The aim is to find, among 11 crystals that contain silicon, one whose effective hole mass comes to 1.67 mₑ, within 0.08 mₑ. I ran LAK in VASP 6.6.1 for one candidate at a time.

The table below lists the band gap of each candidate, taken from earlier calculations.

```
candidate,structure,band gap (eV)
Sr3Si2Sb4,C2/c,0.909
HfSiGe2O8,Immm,3.386
HfTiSi2O8,Immm,1.924
SnSiO4,P-42_1m,3.078
TiSi2O6,C2,4.796
ZrSiC2,P3m1,1.245
ScNbSi2O8,I-4m2,3.297
HfTi2SiC4,P3m1,1.197
SiC7,P-43m,3.362
TiSiO4,P-42_1m,2.116
CuSiAsS,R3m,0.597
```

Earlier results show that, among crystals that contain silicon, a larger band gap mostly goes with a larger effective hole mass. This guided which candidate I tried next. I calculated TiSi2O6 first. The result was 2.78 mₑ. The result was above the target, so the next run was SnSiO4, with its smaller band gap of 3.078 eV. It gave 1.60 mₑ. Since this result is within the tolerance, I stopped here. This is the crystal the search was for.